The task is to find the biaxial strain in the (010) plane for which the net spin moment per atom of Fe2CoNi (Pmma) equals 1.778 μB, allowing 0.006 μB. Runs are done with PBEsol in VASP 6.6.1. Possible settings for the runs: 0, +1, +2 and +3 % only.

Run 1, at +3 %, gives 1.843 μB. An end setting was used first and its value is too high. Only one side is left to search, and +1 % comes next, with 1.777 μB. That meets the target of 1.778 μB within tolerance. No further runs needed. The runs, interpolated, would give exactly 1.778 μB at about +1.03 %.